Matching a wanted Young's modulus across crystals of three elements

Which of 9 crystals of three elements has a Young's modulus of 69 GPa, within 8 GPa? We calculate the Young's modulus for one candidate at a time, with PET-OMAD-S in UPET. Earlier calculations give the mean nearest-neighbour distance of each candidate. The table lists them.

| candidate | structure | mean nearest-neighbour distance (Å) |
|---|---|---|
| In7Sb5As2 | R3m | 2.7460 |
| Li2NbF6 | P-31m | 1.9927 |
| Lu3InN | Pm-3m | 2.5088 |
| Co3PdSi4 | R3 | 2.3247 |
| Ta2NbN3 | P-6 | 2.0772 |
| HfHg2Se4 | I-4 | 2.5610 |
| VWC | I-4m2 | 2.0042 |
| Li2GaPd | F-43m | 2.6033 |
| Zr3AlN | Cmcm | 2.3747 |

For crystals of three elements, earlier results link the two properties: when the mean nearest-neighbour distance is larger, the Young's modulus is mostly lower. We choose candidates with this in mind. Co3PdSi4 goes first. It gives 237 GPa. Too high. In7Sb5As2 has a larger mean nearest-neighbour distance, 2.7460 Å. Its result is 54 GPa. Too low. Li2GaPd has a smaller mean nearest-neighbour distance, 2.6033 Å. Its result is 74 GPa. This is the crystal we are looking for, so the search ends.